### Screening crystals of three elements by formation energy

Target: formation energy of -1.0403 eV/atom ± 0.0900 eV/atom among 14 crystals of three elements. Candidates are calculated one by one with PBEsol in SIESTA.

Already available for all candidates is the mean atomic mass:

```
candidate           mean atomic mass (u)
NbCrN2 (Fd-3m)                      43.2
HfTiGe2 (Amm2)                      92.9
Fe3NiO (Pm-3m)                      48.4
K4NaCl5 (I4/m)                      35.7
ZrHf4N5 (Immm)                      87.5
Fe5Ni3Pt2 (P4/mmm)                  84.5
CuSbTe2 (R-3m)                     110.1
Ag3AsSe4 (I-42m)                    89.3
Zn2SnO3 (I4/mmm)                    49.6
Co3Ni2Si10 (Immm)                   38.3
BaCu4As2 (R-3m)                     77.3
FeCoB (Ima2)                        41.9
Hf2SiN4 (spinel)                    63.0
GeBi2Te4 (R-3m)                    143.0
```

Earlier results for crystals of three elements show that those with a higher mean atomic mass mostly have a higher formation energy. This guides the choice of the next candidate.

The search starts at Fe5Ni3Pt2, which gives a formation energy of -0.0904 eV/atom. To bring the value down, NbCrN2 is chosen for its lower mean atomic mass (43.2 u). Result: -1.0989 eV/atom. The result is close enough to -1.0403 eV/atom, and the search ends with this crystal.